At which share of Cr replaced by Ti does Cr (bcc) attain a lattice parameter a of 2.8277 Å, within a tolerance of 0.0020 Å? Calculations with PBEsol in Quantum ESPRESSO are used to answer this. Calculations are available only at the following settings: 0, 3.12, 6.25 and 12.5 %.

Starting at 3.12 %, the value obtained is 2.8237 Å. The result lies below the target. To establish which way the value moves, a further run is made at 12.5 %. It yields 2.8520 Å. The target is enclosed by the runs at 3.12 % and 12.5 %. A calculation at 6.25 %, which lies between them, gives 2.8327 Å. The target of 2.8277 Å lies between the results for 3.12 % and 6.25 %, which are neighbouring settings, but neither result is within the tolerance. The closer of the two is 3.12 %, with 2.8237 Å. Linear interpolation between the two results places the target at about 4.5 %.